## Screening crystals that contain nitrogen for a target maximum zone-centre phonon frequency without LO shift

The aim here is to find which of 10 crystals that contain nitrogen has a maximum zone-centre phonon frequency without LO shift of 673.58 cm⁻¹ within 4.00 cm⁻¹, calculating the maximum zone-centre phonon frequency without LO shift with MACE-MPA-0 in MACE 0.3.16 for one candidate at a time.

Earlier calculations give the mean nearest-neighbour distance of every candidate, and these values are collected in the following table.

| candidate | structure | mean nearest-neighbour distance (Å) |
|---|---|---|
| YAl2InN4 | P3m1 | 1.985 |
| Al2Ga2PN3 | P3m1 | 1.994 |
| YAlGaN3 | Imm2 | 2.099 |
| Y2Sc5N7 | C2/m | 2.265 |
| GaIn2SbN4 | P3m1 | 2.122 |
| Mn2Fe2N | Pmma | 2.009 |
| TiNbN2 | P321 | 2.046 |
| Ta3CrN4 | R-3m | 2.148 |
| Ta3Nb5N8 | P-6m2 | 2.223 |
| MgCd2N2 | I4/mmm | 2.147 |

Since earlier results for crystals that contain nitrogen mostly pair a larger mean nearest-neighbour distance with a lower maximum zone-centre phonon frequency without LO shift, candidates were chosen with this in mind.

The search begins with GaIn2SbN4, which gives a maximum zone-centre phonon frequency without LO shift of 600.85 cm⁻¹. Being too low, the result leads to YAl2InN4, a candidate with a smaller mean nearest-neighbour distance of 1.985 Å. Its calculation gives 729.44 cm⁻¹. A straight line through the last two results puts the target at a mean nearest-neighbour distance of about 2.045 Å. Of the candidates left, TiNbN2 comes nearest, at 2.046 Å, and it gives 627.54 cm⁻¹. From a straight line through the last two results, the target should lie at a mean nearest-neighbour distance of about 2.018 Å. Among the remaining crystals, Mn2Fe2N, at 2.009 Å, is closest and gives 602.77 cm⁻¹. Against the expected trend, the result for Mn2Fe2N lies further from the target, a sign that more than the mean nearest-neighbour distance matters. The search proceeds. To raise the value, the search moves to a smaller mean nearest-neighbour distance and takes Al2Ga2PN3 (1.994 Å), which gives 671.04 cm⁻¹. This crystal meets the target within the tolerance and ends the search.